The search determines the number of layers at which the minimum direct gap of GaS (R-3m) reaches 3.1 eV to within 0.1 eV, using r2SCAN+rVV10 calculations in VASP 6.6.1. Structural relaxation preceded the calculations and was done with PBE+D3(BJ). Values exist only at 1, 2, 3 and 4 layers, with no intermediate settings.

Run one, at 4 layers, gives 2.1 eV. The next run uses 3 layers and gives 2.2 eV. It lies on the only remaining side, because the first run, at an extreme setting, was too low. Going further in the same direction, the run at 2 layers gives 2.5 eV. The last step went the right way but not far enough, so 1 layer is next, giving 3.0 eV. This meets the target within the tolerance and concludes the search.

The runs described above are listed below in the order performed.

| layers | minimum direct gap (eV) |
|---|---|
| 4 | 2.1 |
| 3 | 2.2 |
| 2 | 2.5 |
| 1 | 3.0 |